The biaxial strain in the (110) plane at which the strain normal to the plane of Zr2HfNbO8 (P-4m2) equals 0.78 % within 0.10 % is sought. Calculations are carried out with PBEsol in Quantum ESPRESSO. Runs are possible at the following settings only: -3, -1.5, +1.5 and +3 %.

The initial setting is +1.5 %, for which the calculation gives -0.74 %. The next setting is -1.5 %, since the value so far is too low and a crystal that is stretched in a plane usually gets thinner across it. The run with -1.5 % returns 0.74 %. The target is thereby met within the tolerance, so no further runs are made.